**Adjusting shear strain between [001] and [110] to set the mean nearest-neighbour distance of MgSe (zinc blende)**

Calculations with PBEsol in VASP were used to find the shear strain between [001] and [110] that brings the mean nearest-neighbour distance of MgSe (zinc blende) to 2.565 Å within 0.001 Å. The computed settings are restricted to 0, +1.12, +2.25 and +3.38 %.

The initial calculation at 0 % yields 2.570 Å. A value that is too high at the very end of the range leaves only the settings on one side to be tried, and the search accordingly moved to +1.12 %, where the result was 2.567 Å.

The last two results, connected by a straight line, meet the target at about +1.9 %. At +2.25 %, the closest available setting, the result is 2.565 Å. The deviation from the target of 2.565 Å is within the tolerance, and the search ends after three runs.